Using PBE in ABINIT 10.8.3, we search for the pressure at which Al4SbPS3 (P-6m2) has a lattice parameter a of 7.59 Å, to within 0.01 Å. Calculations are available only at 0, 2, 4 and 8 GPa.

At 0 GPa, the first calculation yields 7.67 Å.

It is known that pressure usually shortens the lattice parameters. As the result was too high, the search moved to 2 GPa and obtained 7.62 Å.

A straight line through the last two runs reaches the target at about 3.2 GPa. The nearest available setting, 4 GPa, gives 7.57 Å.

Although 7.59 Å falls between the results for the adjacent settings 2 GPa and 4 GPa, neither lies within the tolerance. The closest result is 7.57 Å, from 4 GPa. A linear estimate between the two places the target at about 3.2 GPa.